Choosing among crystals of space group Fm-3m that contain platinum to match a set formation energy

The aim is to find a crystal among 8 crystals of space group Fm-3m that contain platinum whose formation energy is -0.291 eV/atom, accurate to 0.060 eV/atom. Candidates are run one at a time with r2SCAN+SOC in the unnamed code. Earlier calculations give the following mean nearest-neighbour distances for the candidates.

```json
[
  {"candidate": "AgPt7", "mean nearest-neighbour distance (Å)": 2.79},
  {"candidate": "LiPt7", "mean nearest-neighbour distance (Å)": 2.76},
  {"candidate": "Al7Pt", "mean nearest-neighbour distance (Å)": 2.79},
  {"candidate": "CuPt7", "mean nearest-neighbour distance (Å)": 2.76},
  {"candidate": "Cs2PtCl6", "mean nearest-neighbour distance (Å)": 2.64},
  {"candidate": "Pt7Sb", "mean nearest-neighbour distance (Å)": 2.82},
  {"candidate": "Cs2PtF6", "mean nearest-neighbour distance (Å)": 2.23},
  {"candidate": "AuPt7", "mean nearest-neighbour distance (Å)": 2.80}
]
```

In earlier work on crystals of space group Fm-3m that contain platinum, the formation energy has generally been higher where the mean nearest-neighbour distance is larger, so we pick candidates with that in mind. A first calculation, for Pt7Sb, yields a formation energy of -0.073 eV/atom. Since the value is too high, a crystal with a smaller mean nearest-neighbour distance comes next. That is LiPt7, at 2.76 Å, and it yields -0.252 eV/atom. That makes this the crystal we were after, and the search is complete.